Search for a specified band gap in crystals that contain tin

Using r2SCAN in VASP, we calculate the band gap of 12 crystals that contain tin one by one until a value of 2.648 eV, within 0.200 eV, is found. The crystal structures had been relaxed with PBEsol before these calculations.

The mean atomic mass of each candidate is already known and is listed below.

| candidate | mean atomic mass (u) |
|---|---|
| MnSnO3 (R-3) | 44 |
| SnF2 (fluorite) | 52 |
| MgSnO2 (R-3m) | 44 |
| AlSnBrN2 (I-4m2) | 51 |
| RbLaSn2S6 (P4/mmm) | 65 |
| Si3SnO8 (Immm) | 28 |
| GeSnPbC (Pmm2) | 103 |
| Si3Sn3N8 (P-6) | 39 |
| Li2CdGe2Sn (R3m) | 65 |
| ZnCdSn2O4 (P4/mmm) | 60 |
| Sn3PbS8 (Cmmm) | 68 |
| SnSiO4 (Pc) | 35 |

Earlier results for crystals that contain tin show that those with a higher mean atomic mass mostly have a smaller band gap. This guides the choice of candidates. For MgSnO2, the first candidate, the band gap comes out as 0.258 eV. The value is too low. We therefore turn to Si3SnO8, whose mean atomic mass is lower at 28 u, and obtain 4.388 eV. A straight line through the last two results puts the target at a mean atomic mass of about 35 u. Of the remaining candidates, SnSiO4 comes nearest (35 u), and it gives 3.755 eV. Being above the target, the result calls for a higher mean atomic mass. The next candidate, Si3Sn3N8 at 39 u, gives 1.911 eV. The search ended without a match. The results so far and the rule that guided the search place the wanted crystal at a mean atomic mass between 35 u and 39 u, but none of the untried candidates falls in that range. The closest value came from Si3Sn3N8, at 1.911 eV.